## A crystal with a chosen ionisation energy among single layers

We looked for a crystal among 13 single layers whose ionisation energy is 6.059 eV, within 0.070 eV, calculating one candidate at a time using r2SCAN in VASP. Previous calculations already provide the band gap for all candidates. They are collected in the table.

| candidate | band gap (eV) |
|---|---|
| Pb3Bi2Sb4Te12 | 1.08 |
| W2MoS6 | 1.74 |
| BAs | 0.98 |
| Bi2Sb4Se9 | 0.77 |
| MgI2 | 4.27 |
| Sc6Te4Se4S | 0.82 |
| GaTeCl | 2.72 |
| TlF | 4.08 |
| Zn3Si2PbCl18 | 1.78 |
| PbBi2Te4 | 1.32 |
| CdBi2Se4 | 1.11 |
| PbTe | 1.55 |
| Zr3TiS8 | 1.13 |

Earlier results for single layers show that those with a larger band gap mostly have a higher ionisation energy. This guides the choice of the next candidate.

The first candidate is Zr3TiS8, whose ionisation energy comes out at 6.650 eV.

Above the target, so the search turns to a smaller band gap. For Bi2Sb4Se9, with a band gap of 0.77 eV, the result is 5.724 eV.

A linear estimate from the last two results points to a band gap near 0.90 eV. The closest remaining candidate is BAs, at 0.98 eV, which yields 5.089 eV.

The result for BAs moved away from the target, against the rule of thumb, so the band gap is not all that matters. The search continues. Since the value is too low, the next candidate should have a larger band gap. That is CdBi2Se4, at 1.11 eV, and it yields 6.042 eV.

This crystal is the one we were looking for, so the search stops here.